Calculations with PBEsol, done in Quantum ESPRESSO, are used to find the pressure at which the band gap of InI (Cmcm) comes to 0.3 eV, within a tolerance of 0.1 eV. Before these calculations, all structures were relaxed with r2SCAN. For reference, the available settings are 0, 1.5, 3 and 6 GPa, and no others.

The first run, at 0 GPa, gives 1.2 eV. A value above the target at the outermost setting leaves settings on one side only. The next, 3 GPa, yields 0.6 eV. That was a step in the right direction, though too short. At 6 GPa, further along, the result is 0.3 eV. The value is now close enough to 0.3 eV, and the search ends after three runs.